## Finding a crystal of the desired maximum atomic spin moment among crystals of space group P-62m

In this section, 9 crystals of space group P-62m were searched for one with a maximum atomic spin moment of 0.53 μB to within 0.10 μB. The runs were made one after another with PBEsol in Quantum ESPRESSO. The density of states near the Fermi level of each candidate was known from earlier calculations and is listed in the following table.

\begin{tabular}{lr}
\hline
candidate & DOS within 0.2 eV of the Fermi level (states/eV per atom) \\
\hline
V3P2Se3 & 0.811 \\
Co5Cu & 0.731 \\
CrNiSb & 0.447 \\
MnCoP & 0.594 \\
FeRhGe & 0.704 \\
Nb3Co3SiGe2 & 0.774 \\
MnCuP & 0.682 \\
MnRuAs & 0.486 \\
MnAuP & 0.756 \\
\hline
\end{tabular}

In choosing among the candidates, use was made of earlier results for crystals of space group P-62m: those with a higher density of states near the Fermi level had mostly shown a smaller maximum atomic spin moment. A first calculation, for MnCuP, gave a maximum atomic spin moment of 1.60 μB. The value lay above the target. The next candidate therefore had a higher density of states near the Fermi level: V3P2Se3, with 0.811 states/eV per atom, which gave 0.63 μB. This crystal matched the target, and the search was complete after two runs.